Exercise: which of 10 crystals of space group P-6m2 that contain silicon has a density of states near the Fermi level of 0.20 states/eV per atom, within 0.01 states/eV per atom? The density of states near the Fermi level is calculated with r2SCAN in GPAW 26.7.0, one candidate at a time.

We already know the volume per atom of every candidate from earlier calculations. The values are as follows.

| candidate | volume per atom (Å³) |
|---|---|
| Co2Ni2SiGe | 10.98 |
| LuAuSi | 19.09 |
| V2SiAs2S2 | 17.80 |
| Li2CdSi | 18.26 |
| CaAlSi | 22.40 |
| TiTaSi2 | 15.40 |
| V2SiP2S2 | 16.46 |
| Ni4SiGe | 11.11 |
| Ru3Si2 | 14.65 |
| BaAlSi | 28.00 |

What do earlier results tell us? For crystals of space group P-6m2 that contain silicon, the density of states near the Fermi level is mostly lower when the volume per atom is larger. We pick candidates with this in mind. The first candidate is Ni4SiGe. Its density of states near the Fermi level comes out as 0.57 states/eV per atom. The value is above the target. The next candidate should have a larger volume per atom. We take LuAuSi, whose volume per atom is 19.09 Å³. The result is 0.20 states/eV per atom. This crystal meets the target of 0.20 states/eV per atom. We stop after two runs.